## Search for the strain along [0001] under uniaxial stress that yields a specified volume per atom in MoSnS4 (P-6m2)

Runs at different values of the strain along [0001] under uniaxial stress were performed with LDA in GPAW in order to bring the volume per atom of MoSnS4 (P-6m2) to 18.7 Å³, within 0.1 Å³. The settings accessible to the calculations are restricted to 0, +1.5, +3 and +4.5 %.

At +4.5 %, a value of 19.5 Å³ is obtained. Because stretching a crystal usually gives it more volume, and the current value is too high, the search was moved to +1.5 %. There, 19.0 Å³ was obtained.

The straight line through the two latest values crosses the target at roughly -0.3 %. Accordingly, 0 % is chosen as the nearest available setting, and 18.7 Å³ is obtained. At 0 %, the value of 18.7 Å³ meets the target of 18.7 Å³, after three runs in total.